### Finding a crystal with a set mean nearest-neighbour distance among crystals of space group Pmm2 that contain silicon

Aim: among 12 crystals of space group Pmm2 that contain silicon, find one with a mean nearest-neighbour distance of 2.635 Å (tolerance 0.020 Å). Each candidate is calculated in turn with LAK, using VASP.

Before starting, the mean atomic mass of each crystal is available, as follows.

| candidate | mean atomic mass (u) |
|---|---|
| SiSn2Pb | 118.18 |
| SiGe2Pb | 95.14 |
| Si3Ge3SnC | 54.11 |
| Si3Ge3PbC | 65.17 |
| Zr2HfNbSi4 | 70.77 |
| Hf5W3Si6Ge2 | 109.86 |
| Zr2HfTiSi4 | 65.14 |
| Si4Ge3Sn | 56.12 |
| BSi2N | 20.25 |
| Ti3WSi4 | 54.97 |
| CoNiSiGe | 54.59 |
| Zr2HfTaSi4 | 81.78 |

For crystals of space group Pmm2 that contain silicon, a higher mean atomic mass has mostly gone with a larger mean nearest-neighbour distance in earlier results. This guides the choice here. For BSi2N, taken first, the calculated mean nearest-neighbour distance is 1.792 Å. The value is too low, so the next pick has a higher mean atomic mass. Hf5W3Si6Ge2, with 109.86 u, gives 2.635 Å. This is the crystal sought (target 2.635 Å). Search stopped after two runs.